Al2Ga3InP6 (Cm): setting the density with the biaxial strain in the (100) plane

At what biaxial strain in the (100) plane does the density of Al2Ga3InP6 (Cm) come to 3.62 g/cm³, within 0.01 g/cm³? Calculations with PET-OMAD-S in UPET answer this. The available settings are limited to 0, +0.8, +1.6 and +2.4 %.

The first calculation is done at 0 %. It comes out at 3.70 g/cm³. Our current value is too high, and stretching a crystal usually lowers its density. The search therefore moves to +1.6 %, which gives 3.62 g/cm³. This lies within the tolerance around the target of 3.62 g/cm³, and the search stops after two runs.